# Selection of a crystal with a given defect formation energy from point defects in crystals that contain aluminium

Target: defect formation energy of −1.82 eV, tolerance 0.20 eV. Candidates: 11 point defects in crystals that contain aluminium. Method: r2SCAN. Program: VASP. Calculations are made one candidate at a time. Table: maximum shift of a host atom of each candidate, taken from earlier calculations.

| candidate | crystal structure | defect | max. shift of a host atom (Å) |
|---|---|---|---|
| AlGaInN3 | P3m1 | Al-on-Ga antisite, cell of 24 atoms | 0.05 |
| AlB3Sb2P2 | Cmm2 | Al vacancy, cell of 31 atoms | 0.38 |
| AlGa2As3 | Imm2 | As vacancy (next to 1 Al and 3 Ga), cell of 29 atoms | 0.59 |
| TiTaAl6 | Cmmm | Ta vacancy, cell of 31 atoms | 0.12 |
| LuAl2 | cubic Laves | H interstitial, cell of 25 atoms | 0.07 |
| YSc2AlN4 | P2/m | N vacancy (next to 1 Al, 3 Sc and 2 Y), cell of 31 atoms | 0.17 |
| Al2In2P3N | P3m1 | N-on-P antisite (next to 4 Al), cell of 32 atoms | 0.37 |
| AlMoB | Cmcm | B vacancy, cell of 29 atoms | 0.10 |
| ScAl2GaO6 | R3 | Sc-on-Ga antisite, cell of 40 atoms | 0.09 |
| Zr2HfAlC4 | Pmmm | Zr-on-Hf antisite, cell of 32 atoms | 0.02 |
| GaAlP2 | R3m | Al vacancy, cell of 27 atoms | 0.53 |

The choice is guided by earlier results for point defects in crystals that contain aluminium: in these, the defect formation energy is mostly higher where the maximum shift of a host atom is larger. For the B vacancy in AlMoB, the first crystal calculated, the defect formation energy comes out as 1.21 eV. Above target. Selecting a smaller maximum shift of a host atom: the Al-on-Ga antisite in AlGaInN3, maximum shift of a host atom 0.05 Å, result −1.90 eV. With −1.90 eV, the Al-on-Ga antisite in AlGaInN3 fulfils the condition, and the search ends after two runs.